Among 12 crystals that contain mercury, a crystal with a Young's modulus of 29.4 GPa, within 3.0 GPa, was sought. Candidates were calculated one after another using MACE-MPA-0 in MACE. The following values of volume per atom, one per candidate, came from earlier calculations.

```
candidate          structure  volume per atom (Å³)
Mg3HgSeS3               P3m1                25.222
NiCu2Hg               P4/mmm                13.925
HgSiPN                  P3m1                17.824
Mg2CuHg3O6              C2/m                13.799
MgCd2HgSe4              Pmm2                29.658
Cu2HgGeS4                 P1                20.798
MgZn2HgSe4              Pmm2                26.247
ZnHgPb6Se8              P2/m                30.172
CsHgCl3     cubic perovskite                31.596
Mg3CdHg4O8                Pm                15.653
HgAs2O6                P-31m                12.114
MgZn2HgO4               P3m1                13.660
```

Earlier results for crystals that contain mercury showed that those with a larger volume per atom mostly had a lower Young's modulus. This guided the choice of candidates.

The search began with ZnHgPb6Se8, whose Young's modulus came out as 36.7 GPa. The value was too high. The search moved to a larger volume per atom with CsHgCl3 (31.596 Å³), which gave 29.9 GPa. The tolerance was met with this crystal, and the search ended.